**Finding the right mean nearest-neighbour distance among crystals of space group P-3m1**

Which of 15 crystals of space group P-3m1 had a mean nearest-neighbour distance of 2.1545 Å, within 0.0300 Å? The mean nearest-neighbour distance was calculated for one candidate at a time with PBEsol in VASP. Each candidate's mean atomic mass was already available and is listed below.

| candidate | mean atomic mass (u) |
|---|---|
| ScAgSe2 | 78 |
| LuSc2N3 | 51 |
| Ti2NbC3 | 37 |
| NbGaC2 | 47 |
| AlIn2F9 | 36 |
| Y3Ag2Ir | 112 |
| YScIn2O6 | 46 |
| HfTaAlC | 100 |
| Sc5RuN6 | 34 |
| In2BSb3 | 101 |
| Cs2PtSi2 | 103 |
| Ni2HgSn | 109 |
| Fe5Pt | 79 |
| SrSi2Sn2 | 76 |
| CrAgS2 | 56 |

Earlier results for crystals of space group P-3m1 showed that those with a higher mean atomic mass mostly had a larger mean nearest-neighbour distance, and this guided the choice.

The search began with CrAgS2, which gave 2.4747 Å. The value was too high, pointing to a lower mean atomic mass. The next candidate, AlIn2F9 with 36 u, gave 1.9170 Å. Fitting a straight line to the two latest results gave a mean atomic mass of about 45 u. The nearest remaining candidate, YScIn2O6 with 46 u, yielded 2.1258 Å. With that result, the search had found its crystal after three runs.